Task: find the biaxial strain in the (0001) plane that brings the Fermi velocity of CuIr (WC type) to 2.693 ×10⁵ m/s (tolerance 0.010 ×10⁵ m/s). Method: PBE, program: Quantum ESPRESSO 7.5. The calculations are restricted to the settings 0, +0.75, +1.5 and +2.25 %.

Starting at 0 % gives 2.916 ×10⁵ m/s.

The first run used a setting at one end of the range, and its value was too high. Only settings on one side remain, so the next run uses +0.75 %. It gives 2.823 ×10⁵ m/s.

The linear estimate from the last two runs is about +1.80 %. The next run is at the nearest setting, +1.5 %, and gives 2.739 ×10⁵ m/s.

A line through the last two points meets the target at about +1.91 %. The run at +2.25 %, the nearest setting, yields 2.667 ×10⁵ m/s.

Result: no setting is within the tolerance. The target 2.693 ×10⁵ m/s is bracketed by the neighbours +1.5 % and +2.25 %, but both miss it. Closest: +2.25 %, with 2.667 ×10⁵ m/s. Linear estimate for the target: about +1.98 %.